## Tuning the volume per atom of Li2AgGe (R-3m) through the pressure

We now ask at which pressure the volume per atom of Li2AgGe (R-3m) reaches 14.82 Å³, to within 0.07 Å³, and we answer this with calculations using PBE in the unnamed code. In answering this, we are restricted to the settings at which a run can be made, namely 0, 1.5, 3 and 6 GPa.

Starting at 1.5 GPa, we obtain 15.18 Å³.

To correct a value that is too high, we use the fact that pressure lowers the volume per atom. It points to 3 GPa as the next setting, for which we find 14.82 Å³.

This meets the target of 14.82 Å³ within the tolerance, which brings the search to an end.